The aim is to find the biaxial strain in the (100) plane at which Mg2VGaP4 (I-4) has a maximum zone-centre phonon frequency without LO shift of 420.8 cm⁻¹, within 0.5 cm⁻¹. Method: r2SCAN in the unnamed plane-wave code. Runs are possible only at the following settings: -1, 0, +1 and +2 %.

The first run, at 0 %, gives 417.8 cm⁻¹. This falls short of the target. To find the direction, a second run is made at +1 %. The result is 414.6 cm⁻¹.

A linear estimate from the last two runs puts the target near -0.9 %. The closest setting, -1 %, gives 420.5 cm⁻¹. That result is close enough to 420.8 cm⁻¹. The search stops after three runs.